## Screen of crystals that contain chlorine by density

The target is a density of 3.89 g/cm³, with a tolerance of 0.09 g/cm³, among 11 crystals that contain chlorine. Each candidate is calculated in turn with PBE in VASP 6.6.1. Already available for all candidates is the mean atomic mass, given in this table.

```
candidate	structure	mean atomic mass (u)
Mn2AsCl	P-6m2	55
Cs2Zn2Br3Cl3	P-6m2	74
Cd2BiCl	P-6m2	117
CaHCl	P6_3/mmc	26
KLaCl4	R-3m	53
Sr2H2BrCl	P4mm	49
Mg2AsCl	R-3m	40
K4AgCl5	Immm	44
BaCu2PCl	I4mm	66
Cs2Ca2Br3Cl3	P-6m2	69
InTlGeI3Cl3	R3m	98
```

Among crystals that contain chlorine, a higher mean atomic mass has mostly gone with a higher density in earlier results, and the search uses this as a guide.

1. Starting with CaHCl, the calculation gives 2.43 g/cm³.
2. With the result too low, BaCu2PCl follows, having a higher mean atomic mass of 66 u. It gives 4.43 g/cm³.
3. Following a straight line through the previous two results, a mean atomic mass of about 55 u should hit the target. The candidate nearest to that is Mn2AsCl (55 u), giving 4.73 g/cm³.
4. The result for Mn2AsCl moved away from the target, against the rule of thumb, so mean atomic mass is not all that counts. The search goes on. Since the value is above the target, a candidate with a lower mean atomic mass is chosen: Mg2AsCl, at 40 u. Its result is 3.00 g/cm³.
5. A linear estimate from the last two results gives a mean atomic mass of about 48 u. With 49 u, Sr2H2BrCl is the closest of the remaining crystals, and it yields 3.81 g/cm³.

This is the crystal that was looked for, so the search ends here.